The biaxial strain in the (001) plane at which Rb2Se (antifluorite) reaches a target volume per atom

At which biaxial strain in the (001) plane does the volume per atom of Rb2Se (antifluorite) come to 42.81 Å³, within 0.06 Å³? We determine this with r2SCAN in GPAW 26.7.0. The available settings are -2.25, -1.5, -0.75 and 0 %, and no others.

At 0 %, the first run yields 43.20 Å³.

So far the result is too high, and stretching a crystal usually gives it more volume. The search therefore continues with −0.75 % and obtains 42.82 Å³.

This is close enough to the target of 42.81 Å³, which ends the search after two runs.